This search looks for the pressure at which the density of CaO (rock salt) comes to 3.58 g/cm³, within 0.02 g/cm³, using HSE06 in the unnamed code. Our setup supports runs at 0, 4, 8 and 12 GPa only.

The search begins at 0 GPa, with a result of 3.37 g/cm³. The value so far is too low. Since pressure raises the density, the search moves to 8 GPa, which gives 3.58 g/cm³. The result matches the target of 3.58 g/cm³ within the tolerance, and the search stops after two runs.